## Finding the pressure that gives Au4NCl (I-4m2) the right lattice parameter a

Calculations with PET-OMAD-S in UPET 0.3.1 are used to track down the pressure at which the lattice parameter a of Au4NCl (I-4m2) comes to 6.79 Å, allowing a margin of 0.01 Å. Because runs can only be performed at 0, 4, 8 and 16 GPa, the question comes down to choosing among these settings.

Starting at 0 GPa, the calculation returns 6.99 Å. So far the result is too high. Physics offers a guide here: pressure usually shortens the lattice parameters. Following that hint, the next run uses 8 GPa and yields 6.87 Å. On a linear estimate, the target lies at about 13.3 GPa. The nearest setting that can be used is 16 GPa, and it gives 6.79 Å. That falls inside the tolerance, which brings the search to a close.